The question here is at which share of P replaced by As the Young's modulus of AlIn4SbP4 (I-4) reaches 70.93 GPa, within 0.40 GPa. We'll answer it with PET-OMAD-S calculations in UPET. We can only run it at 25, 50, 75 and 100 %, so those are the settings to pick from.

At 25 %, the result is 72.92 GPa.

Here the first run already used the outermost setting and landed too high. With only one side left to try, we take 75 %, and the result is 67.30 GPa.

A straight line through the last two runs hits the target at about 43 %. The nearest setting we can use is 50 %, which gives 70.78 GPa.

This result meets the target within the tolerance, and with three runs made, we're finished.